# Screening crystals that contain oxygen for a target density

This search targets a density of 7.019 g/cm³, within 0.100 g/cm³, among 10 crystals that contain oxygen. Each candidate is calculated separately with MACE-MPA-0 in MACE 0.3.16. For all candidates, the mean atomic mass is available beforehand:

| candidate | structure | mean atomic mass (u) |
|---|---|---|
| Ba2LaCu2BiO7 | Pmm2 | 66.28 |
| KPd2O3 | R-3m | 49.99 |
| Zn2MoSiO7 | Cm | 33.34 |
| Cs2NbSbO6 | P4/mmm | 57.65 |
| WGeO5 | Amm2 | 48.07 |
| MgZrHfO5 | Amm2 | 46.75 |
| La2GaInO6 | R-3 | 55.84 |
| TiVO4 | Cm | 27.13 |
| ScAgO2 | R3m | 46.21 |
| BaSrHfTiO6 | I-4 | 54.73 |

Guided by earlier results for crystals that contain oxygen, in which the density is mostly higher where the mean atomic mass is higher, the search proceeds accordingly. We start with KPd2O3, which gives 4.758 g/cm³. This is too low, so a crystal with a higher mean atomic mass follows: Ba2LaCu2BiO7, with 66.28 u. It gives 7.020 g/cm³. The search concludes with this crystal, which matches the target.